Among 11 crystals of 5 elements, which one has a formation energy equal to -0.92 eV/atom, to within 0.10 eV/atom? We answer this by calculating the formation energy of candidates in turn, using r2SCAN in the unnamed plane-wave code. The known mean atomic masses of the candidates are these.

| candidate | mean atomic mass (u) |
|---|---|
| Ga4In8Sb10PN (P3m1) | 102.5 |
| BaInBO3F2 (P-62c) | 43.6 |
| LaNbAlPbO6 (P4/nmm) | 56.2 |
| ZrHfTi2Pb4O12 (I4mm) | 69.3 |
| LaTiAlPbO6 (F-43m) | 51.7 |
| AlGa3GeSb2Te (Cm) | 85.0 |
| YScSiGeO7 (P1) | 31.5 |
| Ba4I2BrClF4 (I4mm) | 82.9 |
| Ni2Ru2Si2GeSn (Pm) | 70.9 |
| HfTiNbWO8 (Pm) | 52.6 |
| Ta2V2Si4AsP3 (I4mm) | 62.0 |

We are guided by earlier results for crystals of 5 elements: within this group, a higher mean atomic mass mostly goes with a higher formation energy.

1. For the first candidate, Ni2Ru2Si2GeSn, we obtain a formation energy of -0.33 eV/atom.
2. Since the value is too high, we choose Ta2V2Si4AsP3, with a lower mean atomic mass of 62.0 u, and obtain -0.55 eV/atom.
3. A straight line through the last two results puts the target at a mean atomic mass of about 47.0 u. Of the candidates left, BaInBO3F2 (43.6 u) comes nearest, and it gives -2.93 eV/atom.
4. Drawing a straight line through the two most recent results, we expect the target near a mean atomic mass of 59.1 u. The closest remaining candidate is LaNbAlPbO6, at 56.2 u, which yields -2.82 eV/atom.

After four runs, the position is as follows. The search rule and the values already obtained place the wanted mean atomic mass between 56.2 u and 62.0 u, yet no remaining candidate lies within those limits. The nearest we came was Ta2V2Si4AsP3, with -0.55 eV/atom.